We want to find the strain along [100] under uniaxial stress at which NaAlTe2 (I4/mcm) has a volume per atom of 28.060 Å³, give or take 0.010 Å³. To get there, we run PET-OMAD-S in UPET. We can only run it at 0, +1.5, +3 and +4.5 %, so those are the settings to pick from.

We start at 0 % and get 28.009 Å³. The value so far is too low, and we know that stretching a crystal usually gives it more volume. That points us to +3 %, which gives 28.133 Å³. If you draw a straight line through the last two points, it reaches the target near +1.2 %. So we go to +1.5 %, the closest available, and get 28.063 Å³. That lands inside the tolerance around the target of 28.060 Å³, so we stop.